Target: a band gap of 2.1 eV, within 0.2 eV, among 8 crystals of space group I-4 that contain sulfur. Each candidate is calculated in turn with LDA in GPAW. Earlier calculations give the following values of mean nearest-neighbour distance for the candidates.

```json
[
  {"candidate": "ZnAlGaS4", "mean nearest-neighbour distance (Å)": 2.26},
  {"candidate": "Ga2HgS4", "mean nearest-neighbour distance (Å)": 2.32},
  {"candidate": "BeSO4", "mean nearest-neighbour distance (Å)": 1.50},
  {"candidate": "ZnAlBS4", "mean nearest-neighbour distance (Å)": 2.02},
  {"candidate": "AgAuHgSiS4", "mean nearest-neighbour distance (Å)": 2.27},
  {"candidate": "LiIn2AgS4", "mean nearest-neighbour distance (Å)": 2.41},
  {"candidate": "NaAg2PS4", "mean nearest-neighbour distance (Å)": 2.23},
  {"candidate": "MgSO4", "mean nearest-neighbour distance (Å)": 1.55}
]
```

Among crystals of space group I-4 that contain sulfur, a larger mean nearest-neighbour distance has mostly gone with a smaller band gap in earlier results. The choice is guided by this.

For AgAuHgSiS4, taken first, the band gap is 0.2 eV. Too low. Next comes ZnAlBS4, whose mean nearest-neighbour distance is smaller (2.02 Å). Result: 2.8 eV. Since the last value exceeds the target, a candidate with a larger mean nearest-neighbour distance is chosen. NaAg2PS4 (2.23 Å) gives 1.4 eV. No crystal was found after three runs. A mean nearest-neighbour distance between 2.02 Å and 2.23 Å is indicated by the results and by the rule that guided the search. No untried candidate lies in this interval. The nearest value obtained was 2.8 eV, for ZnAlBS4.